Goal: find among 12 crystals that contain oxygen a crystal whose band gap is 4.4 eV, within 0.1 eV. Each candidate was calculated separately with revTPSS in VASP 6.6.1.

Values of mean nearest-neighbour distance for all candidates were available from earlier calculations:

```
candidate           structure  mean nearest-neighbour distance (Å)
Si3CO8                   C2/m                                1.662
TiSnPb2O6              P4/mmm                                2.141
Al3InO6                    R3                                1.903
ScBO3                    R-3c                                1.538
Cs2Rb2Br2O             I4/mmm                                2.985
Mg2ZnCdS2O2                Pm                                2.105
SnO2                 P4_2/mnm                                2.081
LaLu2YO6                   Pm                                2.214
Li2TaNbO6                 R-3                                1.994
BaTaO3       cubic perovskite                                2.219
HfO2                   Pca2_1                                2.063
KLaTi2O6               P4/mmm                                2.109
```

For crystals that contain oxygen, earlier results indicated that the band gap is mostly smaller where the mean nearest-neighbour distance is larger. The choice was guided by this.

1. The search began with Cs2Rb2Br2O. Its band gap was 0.7 eV.
2. The result fell short of the target, so we went to Mg2ZnCdS2O2, whose mean nearest-neighbour distance of 2.105 Å is smaller. It gave 1.4 eV.
3. This was too low, so a crystal with a smaller mean nearest-neighbour distance came next: ScBO3, whose mean nearest-neighbour distance is 1.538 Å. It gave 4.4 eV.

It was within the tolerance, so this crystal was the one sought and the search stopped.